The target is a density of 14.94 g/cm³ for TaN (P-62m), within 0.02 g/cm³. The corresponding pressure is located by a sequence of LDA calculations in Quantum ESPRESSO. The set of settings at which runs are possible is limited to 0, 3, 6 and 9 GPa.

The initial run is made at 3 GPa and yields 14.82 g/cm³.

The current value is too low. It is known that pressure raises the density. The search therefore moves to 9 GPa, which yields 15.07 g/cm³.

Linear estimation from the last two results places the target near 5.9 GPa. The closest setting available is 6 GPa, where the value is 14.95 g/cm³.

With this result inside the tolerance, the search ends.